We search 12 crystals of space group I-4m2 that contain silicon for an elastic constant C33 of 256 GPa within 10 GPa, calculating each candidate separately with SevenNet-0 in SevenNet.

Earlier calculations give the formation energy of each candidate, listed below.

| candidate | formation energy (eV/atom) |
|---|---|
| HfNiIrSi2 | -0.82 |
| HfSi4Ge5 | 0.13 |
| MgCdSi | 0.25 |
| Hf2SiGeO8 | -2.92 |
| NbSi2BiO8 | -2.29 |
| Si4Ge5Pb | 0.07 |
| HfTiSiGeO8 | -2.68 |
| ZrNbSi2O8 | -2.83 |
| ZrSi4Ge5 | 0.09 |
| HfNiPtSi2 | -0.77 |
| Zr2SiGeO8 | -2.81 |
| Ti2SiGeO8 | -2.50 |

The search draws on a trend from earlier results: crystals of space group I-4m2 that contain silicon with a higher formation energy mostly have a lower elastic constant C33. We start with Si4Ge5Pb, whose elastic constant C33 comes out as 75 GPa. That is too low, so the next candidate has a lower formation energy: NbSi2BiO8, at -2.29 eV/atom. It gives 371 GPa. To bring the value down, the next candidate is HfNiIrSi2, with a higher formation energy of -0.82 eV/atom. It gives 299 GPa. Since the value is too high, we move to a higher formation energy and calculate HfNiPtSi2 (-0.77 eV/atom), which yields 289 GPa. The search ends without a match. The results so far and the rule that guides the search indicate that the wanted crystal should have a formation energy between -0.77 eV/atom and 0.07 eV/atom, but no untried candidate falls in that range. The closest result is that of HfNiPtSi2, at 289 GPa.